We want the strain along [100] under uniaxial stress at which SrEuVO4 (I4mm) has a density of 6.694 g/cm³, with a tolerance of 0.007 g/cm³. Each run is a PBEsol calculation in VASP. For this question, the set of allowed settings is fixed: -2, -1, 0, +1 and +2 %.

Run 1 is at 0 % and gives 6.648 g/cm³.

The next run uses -2 % and gives 6.714 g/cm³. This choice follows from two facts: the value so far is too low, and stretching a crystal usually lowers its density.

A linear estimate from the last two runs puts the target near -1.4 %. We use the closest available setting, -1 %. It gives 6.681 g/cm³.

Here the search stops without success. The closest result is 6.681 g/cm³, from -1 %. It is one of two neighbouring settings, -2 % and -1 %, whose results lie on either side of the target of 6.694 g/cm³. Neither is within the tolerance. A straight line between these two results meets the target at about -1.4 %.